Using VASP with revTPSS, the density of states near the Fermi level is calculated for candidates from 14 crystals of space group P4/mmm, one at a time, until one reaches 0.66 states/eV per atom within 0.02 states/eV per atom. Structural relaxation was carried out separately, with r2SCAN, before the present calculations were run.

The search is guided by the mean atomic mass, which is already known for all candidates:

| candidate | mean atomic mass (u) |
|---|---|
| LuPb2AsSe6 | 114 |
| NaLaPb2O6 | 67 |
| Hg2TeS | 140 |
| ZrNbPb2O6 | 69 |
| Fe4Co5Ni | 58 |
| Ga2TeS | 75 |
| MgZnS2 | 38 |
| MnFe2PdPt2 | 111 |
| Mg2ZnHgO4 | 47 |
| Ru2SiGe | 76 |
| K2ZrMoO6 | 36 |
| MnCoPt6 | 161 |
| K2ZrWO6 | 45 |
| MgPbF6 | 43 |

In earlier work on crystals of space group P4/mmm, those with a higher mean atomic mass were mostly found to have a higher density of states near the Fermi level. Candidates are picked with this in mind.

1. The search starts with K2ZrMoO6, which gives 0.10 states/eV per atom.
2. With the value below the target, a candidate with a higher mean atomic mass is needed, and LuPb2AsSe6 (114 u) gives 0.68 states/eV per atom.

This crystal is therefore the one being looked for.